Which pressure brings the change in volume per atom of CaLaTi2O6 (Fm-3m) to -2.8 %, give or take 0.1 %? The answer comes from r2SCAN calculations in the unnamed code. At present, the runs are limited to 1.5, 3, 4.5 and 6 GPa.

First, at 4.5 GPa: -2.2 %.

The value is above the target. With only one run, the direction is not yet known, so 3 GPa is tried next and gives -1.5 %.

Following a straight line through the last two points, the target should be reached near 5.8 GPa. At 6 GPa, the closest available setting, the result is -2.8 %.

With the target of -2.8 % met within the tolerance, the search ends.